### Selecting one of the crystals that contain indium by its effective electron mass

Which of 14 crystals that contain indium has an effective electron mass of 0.264 mₑ, within 0.010 mₑ? The effective electron mass is calculated for one candidate at a time with GLLB-SC in GPAW. Structural relaxation was done beforehand with PBEsol, a different method from that of the calculations themselves. Earlier calculations give the band gap of each candidate, as listed below.

| candidate | structure | band gap (eV) |
|---|---|---|
| Ga3InO6 | R3 | 4.231 |
| Al7InN8 | Cmmm | 6.144 |
| AlInAs2 | P3m1 | 1.202 |
| Al2GaInN4 | P-42m | 3.316 |
| Ga3InP4 | P-43m | 2.112 |
| InAgO2 | P6_3/mmc | 1.385 |
| Ga3InAs2P2 | Pmm2 | 1.298 |
| GaIn2P3 | P3m1 | 1.318 |
| KInTe2 | I4/mcm | 1.832 |
| GaInBi2S6 | P-6m2 | 1.033 |
| LiInTe2 | I-42d | 2.623 |
| Al4GaInAs6 | P3m1 | 1.321 |
| In2AsP | P3m1 | 0.672 |
| Al2GaInO6 | R3 | 5.463 |

Among crystals that contain indium, a larger band gap has mostly gone with a larger effective electron mass in earlier results, and the search uses this as a guide. The calculation for Ga3InAs2P2, the first candidate, gives 0.076 mₑ. That is too low, so a crystal with a larger band gap comes next: Ga3InO6, whose band gap is 4.231 eV. It gives 0.257 mₑ. This crystal is the one that was looked for, so the search ends after two runs.